**Search among crystals of space group R3m for a set band gap**

Search among 9 crystals of space group R3m for a band gap of 0.75 eV, tolerance 0.07 eV. Method: HSE06+D3(BJ) in the unnamed code, one candidate per run. Geometry relaxation was done with a different method, PBE, before these calculations.

Known mean atomic mass for all candidates:

<table>
<tr><th>candidate</th><th>mean atomic mass (u)</th></tr>
<tr><td>CdHgTeSe</td><td>130</td></tr>
<tr><td>InAlSb2</td><td>96</td></tr>
<tr><td>YSc2GaN4</td><td>38</td></tr>
<tr><td>YSc2AlN4</td><td>33</td></tr>
<tr><td>CaMg2HgO4</td><td>44</td></tr>
<tr><td>YSc2InN4</td><td>44</td></tr>
<tr><td>AlIn4Sb3As2</td><td>100</td></tr>
<tr><td>Al4SbAs2N</td><td>49</td></tr>
<tr><td>Al4SbAs2P</td><td>51</td></tr>
</table>

For crystals of space group R3m, earlier results show a trend: those with a higher mean atomic mass mostly have a smaller band gap. The search uses this.

CaMg2HgO4 is calculated first and gives 2.39 eV. Above target. Next candidate: AlIn4Sb3As2, whose mean atomic mass is higher at 100 u. Result: 0.00 eV. Too low. We choose Al4SbAs2P, with a lower mean atomic mass of 51 u. It gives 1.08 eV. Too high. We choose InAlSb2, with a higher mean atomic mass of 96 u. It gives 0.75 eV. This is the crystal that was looked for. The search ends after four runs.